Goal: a volume per atom of 16.67 Å³, within 0.50 Å³, among 11 crystals of space group P-4m2. Candidates are run singly with LDA in VASP.

The table gives the known mean atomic mass of every candidate.

| candidate | mean atomic mass (u) |
|---|---|
| CdGeAs2 | 83.72 |
| La3In | 132.89 |
| LiTlS2 | 68.86 |
| CdSiSb2 | 96.00 |
| ZnSn2N2 | 66.16 |
| ZnGeAs2 | 71.96 |
| HgCdSe2 | 117.74 |
| BeSiSb2 | 70.15 |
| MgGeSb2 | 85.11 |
| Al2P3 | 29.38 |
| GaAlN2 | 31.18 |

Earlier results for crystals of space group P-4m2 show that those with a higher mean atomic mass mostly have a larger volume per atom. This guides the choice of the next candidate.

Starting with CdSiSb2, the calculated volume per atom is 29.28 Å³. The result is above target. Next is GaAlN2, with a lower mean atomic mass of 31.18 u, giving 10.68 Å³. The result is below target. Next is ZnSn2N2, with a higher mean atomic mass of 66.16 u, giving 16.81 Å³. With this result inside the tolerance, this crystal is the answer. The search ends.